Target: a band gap of 3.48 eV, within 0.06 eV. The candidates are 9 crystals that contain oxygen. Their band gap is calculated one by one with PBE in ABINIT 10.8.3. The crystal structures were relaxed beforehand with PBEsol.

Each candidate's mean atomic mass is given in the following table.

```
candidate,mean atomic mass (u)
CaTi2SnO6 (Fm-3m),35
TaNbO5 (I4mm),51
Sr2CaMoO6 (Fm-3m),41
Li2NbBiO6 (R3),41
CaZnO2 (R-3m),34
TiO2 (P6_222),27
SrTi2SnO6 (Fm-3m),40
AlGaCu2O4 (P2/m),36
TaSbO5 (Pmma),55
```

Earlier results for crystals that contain oxygen show a trend. Those with a higher mean atomic mass mostly have a smaller band gap. This guides the choice. The rule applies only to crystals that contain oxygen. The opening candidate is TaSbO5, with a result of 0.25 eV. The value falls short. A lower mean atomic mass should help. TiO2 has 27 u and gives 3.49 eV. This crystal is the one sought. The search ends.